Here is the search for an ionisation energy of 8.0 eV, within 0.2 eV, among 10 films with (100) faces. The ionisation energy was calculated for one candidate at a time, with HSEsol in the unnamed plane-wave code. I should mention that the crystal structures were relaxed beforehand with PBE, not with the method used here. The table below gives the band gap for each candidate, taken from earlier calculations.

```
candidate        crystal structure                     film  band gap (eV)
La4Se3N2(100)                 Pnnm                   14.4 Å           1.15
SiO2(100)                        –    8 Å, O at the surface           6.44
Si2SO3(100)                      –    8 Å, S at the surface           1.60
SnPb4S5(100)                I4/mmm                    8.5 Å           1.70
KAlF4(100)                       –    7 Å, F at the surface           8.51
TaVO5(100)                  Pmn2_1                    5.6 Å           2.98
TiWO5(100)                  Pmn2_1                    9.5 Å           2.39
Al9SbAs2N6(100)                  –  10 Å, Sb at the surface           1.99
KLaHf2O6(100)                 Imm2                    5.9 Å           4.77
TiSiO4(100)                   Cmmm                    6.3 Å           4.82
```

Within films with (100) faces, earlier results point to a higher ionisation energy for those with a larger band gap in most cases, so I used that as a guide.

The first candidate was KLaHf2O6(100), with an ionisation energy of 6.3 eV. Since the result is below the target, I picked SiO2(100), whose band gap is larger, at 6.44 eV. It came out at 10.0 eV. A linear estimate from the last two points suggests a band gap of roughly 5.54 eV. The closest remaining candidate is TiSiO4(100) at 4.82 eV, which gave 9.1 eV. No luck, I'm sorry to say. The search is done, and whilst the results and the guiding rule suggest a band gap somewhere from 4.77 eV to 4.82 eV, there isn't an untried candidate within those bounds. Of everything tested, TiSiO4(100) came nearest, at 9.1 eV.